The question is at which pressure the lattice parameter a of GeBi2Te2S2 (I-4m2) reaches 5.68 Å, within 0.01 Å. I answer it with PBEsol calculations in GPAW. Keep in mind that the setup allows 0, 2, 4, 6 and 8 GPa and nothing else.

At 6 GPa, the first run comes out at 5.73 Å. The value so far is too high. Since pressure usually shortens the lattice parameters, I move to 8 GPa, which gives 5.68 Å. It falls within the tolerance, which ends the search after two runs.